### Finding a match in effective hole mass among crystals of space group C2/m

I wanted one of 8 crystals of space group C2/m with an effective hole mass of 0.792 mₑ, within 0.020 mₑ. The candidates were calculated one by one with r2SCAN+D3(BJ) in GPAW 26.7.0.

Earlier calculations give the following minimum direct gap for the candidates:

```
candidate	minimum direct gap (eV)
GeP	0.89
Cd3Bi2S2Cl8	3.10
HfSn2S6	1.46
MoSeS	1.58
W2TeS3	1.50
ZrHfS4	1.22
ZrHf3Se8	0.93
Hf4TiSe10	0.33
```

For crystals of space group C2/m, earlier results suggest that those with a larger minimum direct gap mostly have a larger effective hole mass too. That helps narrow down which candidate to try.

The first calculation is for ZrHf3Se8. It gives 0.542 mₑ. That's too low, so next is a crystal with a larger minimum direct gap: HfSn2S6, at 1.46 eV. It gives 0.752 mₑ. A straight-line fit to the last two points suggests a minimum direct gap of about 1.56 eV. That makes MoSeS (1.58 eV) the best remaining pick, and it comes out at 0.841 mₑ. Too high. Moving to a smaller minimum direct gap, the next candidate is W2TeS3 (1.50 eV), which gives 0.786 mₑ. This crystal fits 0.792 mₑ, which means the search is over after four runs.